We search 13 crystals of space group R-3m that contain silicon for a bulk modulus of 162 GPa, within 2 GPa, calculating one candidate at a time with PET-OMat-S in UPET. Earlier calculations give the mean nearest-neighbour distance of each candidate:

| candidate | mean nearest-neighbour distance (Å) |
|---|---|
| Zr2NiRuSi2 | 2.52 |
| LaCu2Si | 2.59 |
| TiPtSi4 | 2.50 |
| SiC | 1.76 |
| NbWSi2 | 2.53 |
| Nb2SiC | 2.34 |
| Hf2NiRuSi2 | 2.52 |
| Ti2NiRuSi2 | 2.44 |
| ZrSi3Ge2N8 | 1.92 |
| CoNiSi2Ge2 | 2.37 |
| NiRuSi4 | 2.38 |
| CoNi2RuSi8 | 2.35 |
| InFe6Si | 2.39 |

Earlier results for crystals of space group R-3m that contain silicon show that those with a larger mean nearest-neighbour distance mostly have a lower bulk modulus. This guides the choice among the candidates.

For LaCu2Si, calculated first, the result is 85 GPa.

Too low. The next candidate should have a smaller mean nearest-neighbour distance, so we take ZrSi3Ge2N8 (1.92 Å). Its result is 212 GPa.

Since the value exceeds the target, Nb2SiC follows, with a larger mean nearest-neighbour distance of 2.34 Å. It yields 179 GPa.

Based on a straight line through the last two values, the target lies at a mean nearest-neighbour distance of approximately 2.56 Å. The closest candidate not yet calculated is NbWSi2, at 2.53 Å, and its result is 161 GPa.

That settles the search: this crystal is the one wanted.